This search looks for the share of Al replaced by In that gives AlN (wurtzite) a lattice parameter c of 5.5067 Å, to within 0.0400 Å. Each run is a PBE calculation in GPAW. The possible settings are 0, 25, 50, 75 and 100 %. Values between them were not calculated.

A first calculation at 0 % yields 5.0280 Å. A result that is too low at an extreme setting leaves settings on one side only. The search therefore continued with 25 %. This run gave 5.2750 Å.

The last two runs define a straight line. It meets the target at about 48 %. The next run is at 50 %, the nearest setting. The result is 5.4945 Å. This is within the tolerance, and the search ended.